Finding the strain along [100] under uniaxial stress that gives HfTiSi3Ge (C2) the required density

We want the strain along [100] under uniaxial stress at which HfTiSi3Ge (C2) has a density of 7.021 g/cm³, to within 0.005 g/cm³. The runs below use PBEsol in the unnamed plane-wave code. For this question, the choice is limited to -1, -0.5, 0, +0.5 and +1 %, since those are the only settings at which runs are possible.

We start at 0 %. This gives 6.977 g/cm³. At this point the result is too low. It is known that stretching a crystal usually lowers its density. Following that, the next run uses -1 %, and the value there is 7.023 g/cm³. That meets the target within the tolerance, which ends the search after two runs.